For GeSnF8 (C2/m), the question was at which strain along [010] under uniaxial stress its volume per atom would equal 13.20 Å³, within 0.02 Å³. It was answered with PBE+D3(BJ) calculations run in Quantum ESPRESSO. Runs were possible only at -1, 0, +1 and +2 %.

The search began at +2 %, which gave 13.56 Å³. The value so far was too high. Since stretching a crystal usually gives it more volume, the next run used +1 %, which gave 13.44 Å³. From the last two runs, a linear estimate placed the target near -1.0 %. The closest setting that could be used was -1 %, where the value was 13.20 Å³. Since this lay within the tolerance, the search was complete.